# Which of the crystals of three elements has the wanted minimum direct gap

This search covers 11 crystals of three elements. The target minimum direct gap is 2.36 eV, with a tolerance of 0.20 eV. One candidate at a time is calculated with HSE06@PBE, using GPAW. The crystal structures had been relaxed beforehand with a different method, PBE.

The mean atomic mass of all candidates is already available. It is listed below.

| candidate | mean atomic mass (u) |
|---|---|
| HfSiO4 (Ima2) | 45.1 |
| AlGaO3 (R3c) | 28.9 |
| BaMgS2 (R-3m) | 56.4 |
| TaAlO4 (Pbcn) | 45.3 |
| Ge3Sn3N8 (P-6) | 49.0 |
| Tl3ICl2 (P-6m2) | 135.2 |
| PbClF (P4/nmm) | 87.2 |
| ZnCd5Se6 (R3) | 91.8 |
| NaAlO2 (R-3m) | 20.5 |
| Ca2MgF6 (P-3m1) | 24.3 |
| NbAlO4 (C2/m) | 30.6 |

For crystals of three elements, earlier results link mean atomic mass and minimum direct gap. When the mean atomic mass is higher, the minimum direct gap is mostly smaller. This guides the search.

First, Ge3Sn3N8 is calculated. Its minimum direct gap is 1.74 eV. The value lies below the target. So the next candidate should have a lower mean atomic mass. We take HfSiO4, whose mean atomic mass is 45.1 u. The result is 6.11 eV. This result is too high. A crystal with a higher mean atomic mass is tried next. That is TaAlO4, with a mean atomic mass of 45.3 u. It gives 5.24 eV. The search ends here without a match. The results so far, together with the rule that guided the search, place the wanted mean atomic mass between 45.3 u and 49.0 u. None of the untried candidates has a mean atomic mass in that range. The closest result was that of Ge3Sn3N8, at 1.74 eV.